Among 11 films that contain copper, we look for one whose surface energy equals 0.339 J/m², within 0.040 J/m², calculating one candidate after another with MACE-MPA-0+D3(BJ) in MACE. From earlier calculations, the mean nearest-neighbour distance of every candidate is already known:

```
candidate	crystal structure	film	mean nearest-neighbour distance (Å)
AlInCu2O4(10-10)	P-3m1	13.3 Å	1.8980
RbKCu2O4(010)	Amm2	4.7 Å	2.0386
CsCuO(100)	Cmcm	11.8 Å	2.2015
InCuSeS(010)	Cc	8.1 Å	2.3536
Cu2O(111)	Pn-3m	4.9 Å	1.8490
InCu3O2(100)	P2	4.5 Å	1.9164
AlIn2Cu3O6(100)	C2/m	21.4 Å	1.8980
Cu2GeSe3(010)	Cc	6.0 Å	2.3807
ScAlCu2O4(010)	C2/m	4.5 Å	1.8515
CuInS2(110)	I-42d	5.9 Å	2.2982
LaCuSO(100)	P4/nmm	8.0 Å	2.2718
```

Earlier results for films that contain copper show that those with a larger mean nearest-neighbour distance mostly have a lower surface energy. This guides the choice of the next candidate.

The first candidate is InCu3O2(100), with a surface energy of 0.904 J/m².

Too high, so we turn to CsCuO(100), whose mean nearest-neighbour distance of 2.2015 Å is larger. It gives 0.350 J/m².

This crystal matches the target of 0.339 J/m², so no further candidate is needed.